Finding the biaxial strain in the (001) plane that gives CrMoO6 (Amm2) the wanted band gap

At what biaxial strain in the (001) plane does CrMoO6 (Amm2) reach a band gap of 1.389 eV, within 0.020 eV? To find out, I run calculations with PBE in GPAW. All structures had first been relaxed using PBEsol. Runs are possible only at the following settings: 0, +1.2, +2.4 and +3.6 %.

I start at 0 %, which gives 1.488 eV. The starting point was the extreme setting, and the value it produced was too high. Because no setting lies further out, the remaining candidates are all on one side. Running +1.2 % gives 1.376 eV. With this result inside the tolerance, the search is complete after two runs.